For Na2PtH4 (I4/mmm), the question is which biaxial strain in the (100) plane gives a band gap of 2.078 eV, to within 0.005 eV. It is answered with PBEsol calculations in GPAW. No settings other than -3, -1.5, 0, +1.5 and +3 % are available for calculation.

The first run, at 0 %, gives 2.026 eV. Too low, but a single run cannot show which way to go. A second run at -1.5 % gives 2.050 eV. From the last two runs, a linear estimate places the target at roughly -3.2 %. The run at -3 %, the nearest setting, yields 2.077 eV. The result is close enough to the target, and no further runs are needed.